Locating a prescribed surface energy within a set of films with (111) faces

We seek a crystal with a surface energy of 0.66 J/m², within 0.07 J/m², among 12 films with (111) faces. Each candidate is calculated in turn with r2SCAN, using VASP.

Earlier calculations give the mean nearest-neighbour distance of each candidate. The values are listed below.

```
candidate      crystal structure    film  mean nearest-neighbour distance (Å)
Rb2SnCl6(111)              Fm-3m  17.5 Å                                 2.69
K2PtBr6(111)               Fm-3m   5.8 Å                                 2.69
Rb2S(111)           antifluorite  18.1 Å                                 3.36
IrSi2(111)              fluorite  13.1 Å                                 2.43
Cr(111)                      bcc   7.3 Å                                 2.28
Ni3Sn(111)            Cu3Au type   4.2 Å                                 2.47
Th3Na(111)            Cu3Au type   5.7 Å                                 3.37
Mg2Si(111)          antifluorite   7.3 Å                                 2.70
Cs2ZrI6(111)               Fm-3m  20.0 Å                                 3.15
InAg3(111)            Cu3Au type   9.6 Å                                 2.93
Ni3Ge(111)            Cu3Au type   4.1 Å                                 2.44
Ba(111)                      fcc   3.6 Å                                 4.56
```

For films with (111) faces, the surface energy has mostly decreased as the mean nearest-neighbour distance increased in earlier results. The choice of the next candidate follows this pattern. For the first candidate, Ni3Sn(111), the surface energy is 1.49 J/m². The target lies below this value. The next crystal should have a larger mean nearest-neighbour distance, and InAg3(111), at 2.93 Å, is chosen. Its result is 0.71 J/m². With this result the sought crystal is found. The search is complete.